Finding the pressure that gives ZrHfN (Cmmm) a chosen mean nearest-neighbour distance

The task is to find the pressure at which ZrHfN (Cmmm) has a mean nearest-neighbour distance of 2.1902 Å, within 0.0030 Å, using MACE-MPA-0 in MACE. The choice is limited to 0, 4, 8 and 16 GPa, since runs are possible only there.

At 0 GPa, the first run gives 2.2494 Å. 8 GPa comes next and gives 2.2189 Å. It was chosen because the value so far is too high and pressure usually brings the atoms closer together. Through the last two results, a straight line meets the target at about 15.5 GPa, so the next run is at 16 GPa. It gives 2.1912 Å. This is within the tolerance, so the search ends after three runs.

The following table gives every run in the sequence in which it was carried out.

| pressure (GPa) | mean nearest-neighbour distance (Å) |
|---|---|
| 0 | 2.2494 |
| 8 | 2.2189 |
| 16 | 2.1912 |